Calculations with SevenNet-0 in SevenNet are used to determine the biaxial strain in the (0001) plane at which the strain normal to the plane of NaCNO (R3m) equals 0.5 %, within a tolerance of 0.1 %. Runs are available at -2.4, -1.2, +1.2 and +2.4 % and at no other settings.

At +1.2 %, the calculation yields −0.6 %. Because the current value is too low and a crystal that is stretched in a plane usually gets thinner across it, the setting is moved accordingly. The run at −1.2 % gives 0.6 %. Since this is within the tolerance, the search is complete.